Here we search for the strain along [110] under uniaxial stress that gives TaNb3B4 (Pm-3m) a uniaxial stress of −2.566 GPa, to within 0.600 GPa. The calculations are done with r2SCAN, using VASP. It helps to know from the start that runs are possible only at -1.6, -0.8, +0.8 and +1.6 % and at no setting in between.

As a starting point we choose +1.6 %, and the calculation gives 5.593 GPa. At this point the result is too high. Here a basic fact helps us: more stretching needs more tensile stress. Following it, we choose −0.8 % for the next run and obtain −2.874 GPa. This is close enough to the target of −2.566 GPa, so the search ends after two runs.